## ZrHfN2 (C2/m): adjusting the share of N replaced by C to set the lattice parameter c

The task is to find the share of N replaced by C that gives ZrHfN2 (C2/m) a lattice parameter c of 5.6274 Å within 0.0020 Å. Each run is an r2SCAN calculation in the unnamed plane-wave code. We can run the calculations at 0, 6.25, 12.5 and 25 % and at no other setting.

The first run, at 6.25 %, gives 5.6090 Å. The result lies below the target, so a second point is needed to find the direction. At 25 % the value is 5.6271 Å. That result is within the tolerance of the target, which ends the search.